At which share of Si replaced by Al does the lattice parameter a of CoNi3Si4 (R3) reach 6.3432 Å, within 0.0020 Å? We answer this with PET-OMat-S calculations in UPET 0.3.1. We can only run the calculation at 0, 6.25, 12.5 and 25 %. No other settings are available.

At 0 %, the first run gives 6.3558 Å. The first setting lies at the end of the range. Its value is too high. So the search continues on the one side that is left, with 12.5 %. This gives 6.3327 Å.

We draw a straight line through the last two results. It meets the target near 6.8 %. We run at 6.25 %, the closest setting, and get 6.3427 Å. The value matches 6.3432 Å within the tolerance, and no further run is needed.